**Determination of the thickness of a film with (10-10) faces that yields a target mean nearest-neighbour distance in WSiC2 (P6_3mc)**

For WSiC2 (P6_3mc), the thickness of a film with (10-10) faces is sought that yields a mean nearest-neighbour distance of 1.845 Å, with a tolerance of 0.002 Å. Answers are obtained from PET-MAD-S 1.6 calculations carried out with UPET. Runs could be performed exclusively at 5.4, 8.1, 10.8 and 13.4 Å, and no intermediate settings were considered.

The first run, at 10.8 Å, gives 1.887 Å.

The result exceeds the target. As the direction of the dependence is not yet known, a further run at 5.4 Å is performed, yielding 1.844 Å. This value lies within the tolerance, and the search therefore ends after two runs.